## Screening of crystals of four elements for a target volume per atom

To identify a crystal with a volume per atom of 28.99 Å³ (tolerance 0.90 Å³) among 14 crystals of four elements, PBEsol calculations were run in VASP for one candidate at a time. The search was guided by the known mean atomic mass of each candidate, given in the table below.

| candidate | structure | mean atomic mass (u) |
|---|---|---|
| Ta4WMoC6 | P3m1 | 89.64 |
| NbCu3S2O2 | Cmm2 | 47.46 |
| AlGaIn2As4 | Amm2 | 78.25 |
| Ba2LaAg5Te6 | C2/m | 122.75 |
| K5AuAsP | P6_3mc | 62.29 |
| Nd2Ti2SeO5 | P4/mmm | 54.32 |
| Al4CoNi2Rh | P4/mmm | 48.39 |
| SrNbNO2 | P4mm | 45.31 |
| Cs2TiAg2Te4 | P4_2/mcm | 115.54 |
| ZnPb4Te3S2 | C2/m | 134.11 |
| ZnSnSeS | P3m1 | 73.78 |
| Ti2Ta2AlRu5 | Amm2 | 99.00 |
| BeHg2PbTe4 | R3m | 140.97 |
| Mg8TeSeS6 | Pm | 37.09 |

The choice was guided by earlier results for crystals of four elements, in which a higher mean atomic mass mostly went with a larger volume per atom. A first calculation for Ta4WMoC6 yielded a volume per atom of 10.70 Å³. The result was too low, so a crystal with a higher mean atomic mass was chosen next: ZnPb4Te3S2, with a mean atomic mass of 134.11 u. It gave 28.86 Å³. This crystal was therefore the one sought, and the search ended.